## Identifying which of the crystals that contain sulfur meets a set maximum zone-centre phonon frequency without LO shift

Calculations with PET-OMat-S in UPET 0.3.1 were run on one candidate at a time to find which of 11 crystals that contain sulfur had a maximum zone-centre phonon frequency without LO shift of 256.0 cm⁻¹, within 9.0 cm⁻¹.

Values of volume per atom for each candidate, taken from earlier calculations, were as follows.

| candidate | structure | volume per atom (Å³) |
|---|---|---|
| ZnHg4Te3S2 | R3m | 31.36 |
| KBS2 | R3m | 20.43 |
| Cd3Hg3SeS5 | Cm | 27.18 |
| MnPdS2 | Pmm2 | 19.30 |
| Hg7SeS6 | Imm2 | 27.51 |
| CaSnS3 | R3m | 23.11 |
| In2SeS | Pmn2_1 | 27.86 |
| NaTaSO2 | P4/mmm | 15.59 |
| Cu2BiS3 | P2_1/c | 22.11 |
| Cd3Cu3SeS5 | Cm | 22.12 |
| MnCoTe2S2 | Pm | 17.79 |

Earlier results for crystals that contain sulfur showed that those with a larger volume per atom mostly had a lower maximum zone-centre phonon frequency without LO shift. This guided the choice of candidates.

The first calculation, for NaTaSO2, gave 484.4 cm⁻¹.

Since the last result exceeded the target, Cu2BiS3 was tried next, as its volume per atom of 22.11 Å³ was larger. It gave 405.3 cm⁻¹.

The result was above the target, so the next candidate had a larger volume per atom. This was Cd3Hg3SeS5 (27.18 Å³), which gave 269.2 cm⁻¹.

The last two results, joined by a straight line, suggested a volume per atom of about 27.67 Å³. The next run was therefore for Hg7SeS6, at 27.51 Å³, and gave 255.5 cm⁻¹.

Its result lay close enough to the target of 256.0 cm⁻¹, so this was the crystal that was looked for.